### Finding the biaxial strain in its plane that gives Sn4Se3S5 (single layer) a chosen band gap

The goal is to find the biaxial strain in its plane that gives Sn4Se3S5 (single layer) a band gap of 1.33 eV, within 0.01 eV. Calculations with r2SCAN in VASP are used for this. These calculations start from structures that had already been relaxed with PBEsol. We were limited to runs at 0, +1.2, +2.4 and +4.8 %.

The search begins at 0 %. Here the result is 1.28 eV. The first result, taken at the outermost setting, was under the target. The search can only move one way from there, so +1.2 % followed, giving 1.33 eV. This is within the tolerance. The search is complete.